### Finding a suitable bulk modulus among crystals of space group P6_3/mmc

Which of 10 crystals of space group P6_3/mmc has a bulk modulus of 165.2 GPa, within 5.0 GPa? The bulk modulus was calculated for one candidate at a time with MACE-MPA-0 in MACE 0.3.16.

The volume per atom of each candidate is known from earlier calculations and is listed in the table below.

| candidate | volume per atom (Å³) |
|---|---|
| AlCuO2 | 10.32 |
| GaCuO2 | 11.48 |
| WAs2 | 18.88 |
| VBeN2 | 7.58 |
| YScO3 | 13.86 |
| Ti2InB | 15.96 |
| VHI | 23.58 |
| GdAlHg | 23.08 |
| ScAuSn | 20.85 |
| LuMg2 | 25.36 |

Among crystals of space group P6_3/mmc, a larger volume per atom has in earlier results mostly gone together with a lower bulk modulus, and the search makes use of this.

The search begins with Ti2InB, which gives 125.9 GPa.

The next candidate is YScO3, selected for its smaller volume per atom of 13.86 Å³, since the previous value was too low. Its result is 140.3 GPa.

Linear estimate from the last two results: a volume per atom of about 10.23 Å³. The closest remaining candidate is AlCuO2, at 10.32 Å³. It gives 168.1 GPa.

This crystal meets the target within the tolerance and is the one sought.